Finding which of the 12 crystals that contain silicon has a minimum direct gap of 0.518 eV, within 0.100 eV, meant calculating the candidates one after the other, which I did with PBE in GPAW 26.7.0. Each candidate's volume per atom was already available from earlier calculations, and the table below lists them.

```
candidate           volume per atom (Å³)
Ca2TiSiO6 (P4/mmm)                10.587
Mg4SiGeO8 (P3m1)                  11.145
SiGe (R3m)                        22.083
SiGe5 (Imm2)                      23.287
Si5Sn3 (C2/c)                     25.717
NaLiSi2 (C2/c)                    26.005
SiGeO4 (P-3m1)                    19.614
Si5SnC6 (Pm)                      11.422
Si5Ge6Sn (Pm)                     23.237
SiGePb2C4 (P3m1)                  14.857
SiGe3O8 (Cmmm)                     9.340
SiGeSn2O8 (Immm)                  10.654
```

Among crystals that contain silicon, a larger volume per atom has mostly gone with a smaller minimum direct gap in earlier results, which helped decide which candidate to try. I started with SiGe5, whose minimum direct gap came out at 0.153 eV. That is too low, so next I took a crystal with a smaller volume per atom: SiGe, whose volume per atom is 22.083 Å³. It gave 0.539 eV. This is therefore the crystal the search was meant to find, reached after two runs.